Objective: find the pressure at which the minimum direct gap of Li2TaNbO6 (R-3) reaches 4.910 eV within 0.008 eV. Each run is an HSE06@PBE calculation in GPAW. Atomic positions and cell parameters were taken from a preceding PBE relaxation. Runs are available only at the following settings: 0, 3, 6, 9 and 12 GPa.

The initial calculation at 0 GPa yields 4.844 eV. Run 1 was made at an extreme setting, and its result was too low. The search therefore continues on one side only, with 6 GPa. Result: 4.934 eV.

From a linear estimate the target lies at about 4.4 GPa. At 3 GPa, the nearest available setting, the value is 4.893 eV. No available setting meets the tolerance. The target of 4.910 eV falls between the results for 3 GPa and 6 GPa, which are adjacent settings. Closest result: 4.893 eV, with 3 GPa. A straight line between the two results gives the target at approximately 4.2 GPa.